Using MACE 0.3.16 with MACE-MPA-0, we go through 13 crystals that contain boron, one at a time, to find a density of 6.20 g/cm³ within 0.50 g/cm³. Below, each candidate is listed with its mean atomic mass, which we already know.

| candidate | structure | mean atomic mass (u) |
|---|---|---|
| Al7BN8 | Cm | 19 |
| GdB6 | Pm-3m | 32 |
| Y2Re4Si2BC | C2/m | 100 |
| TiHgB2O6 | R-3 | 37 |
| Al2BSb3 | P3m1 | 72 |
| Ta8BC3 | P422 | 125 |
| MnCrB7C | Pm | 19 |
| WB4 | Immm | 45 |
| BC2N | Pmm2 | 12 |
| ErCoAgB2 | I-4m2 | 71 |
| NaBF4 | Cmcm | 18 |
| Sc5BN6 | R32 | 27 |
| ScNbIr6B | F-43m | 145 |

Earlier results for crystals that contain boron show that those with a higher mean atomic mass mostly have a higher density. We use this to guide the choice.

1. The search begins with Al2BSb3, which gives 4.56 g/cm³.
2. Since the result is below the target, we pick a crystal with a higher mean atomic mass, namely Ta8BC3 (125 u). It gives 15.66 g/cm³.
3. With the result above the target, the next choice is Y2Re4Si2BC, which has a lower mean atomic mass of 100 u. Its result is 10.40 g/cm³.

This search ends without a hit. The guiding rule, together with the three runs made, suggests a mean atomic mass somewhere from 72 u to 100 u, yet every candidate left to try sits outside that range. The nearest value came from Al2BSb3, at 4.56 g/cm³.